Task: find the biaxial strain in the (111) plane at which RuGe (P2_13) has a volume per atom of 14.40 Å³ ± 0.03 Å³, using SevenNet-0 in SevenNet 0.13.0. Calculations are limited to the settings -2, -1, 0, +1 and +2 %.

A first calculation at 0 % yields 14.70 Å³.

So far the result is too high, and stretching a crystal usually gives it more volume. The search therefore moves to -2 % and obtains 14.42 Å³. The result is close enough to 14.40 Å³, and the search ends here.